Finding the strain along [0001] under uniaxial stress that gives CdZnS2 (P3m1) a chosen minimum direct gap

The aim is to find the strain along [0001] under uniaxial stress at which the minimum direct gap of CdZnS2 (P3m1) reaches 2.309 eV, within 0.008 eV. Calculations with HSE06@PBE in GPAW answer this. Before these calculations, all structures were relaxed with PBEsol. Each calculation must use one of the settings -1, 0, +1 and +2 %. Settings outside this list are not available.

The search begins at 0 %, which gives 2.429 eV.

Since the value is too high and one run gives no direction, the next run is at +2 %. It yields 2.313 eV. The result meets the target of 2.309 eV within the tolerance. No further run is needed, and the search ends after two runs.